Finding the shear strain between [010] and [001] that gives Si5Ge (Pm) a set minimum direct gap

The task was to find the shear strain between [010] and [001] that brought the minimum direct gap of Si5Ge (Pm) to 0.611 eV, within 0.007 eV. Calculations were done with PBE in GPAW. The structures had been relaxed beforehand with PBEsol. Only the settings 0, +1.2, +2.4 and +3.6 % were accessible to the calculations.

At 0 %, the first result was 0.645 eV. Because the first run, at an extreme setting, already gave a value that was too high, the search could only move in one direction. +2.4 % came next and gave 0.561 eV. A straight line through the last two runs reached the target at about +1.0 %. The nearest available setting was +1.2 %, which gave 0.607 eV. This met the target of 0.611 eV within the tolerance after three runs in total.